The question was which thickness of a hydrogen-capped film with (010) faces brings the band gap of Si3Sn (Fmm2) to 0.325 eV, give or take 0.030 eV. I answered it with PBEsol runs in GPAW. The calculations can only be done at 4.8, 9.6, 14.4 and 19.2 Å, so those are the values to pick from.

The starting point was 4.8 Å, which gave 0.986 eV. The first run used a setting at one end of the range, and its value was too high. So only settings on one side are left. Next I tried 14.4 Å. It gives 0.418 eV. Right direction, not far enough. I moved on to 19.2 Å, and got 0.325 eV. This lies within the tolerance of the target. The search took three runs.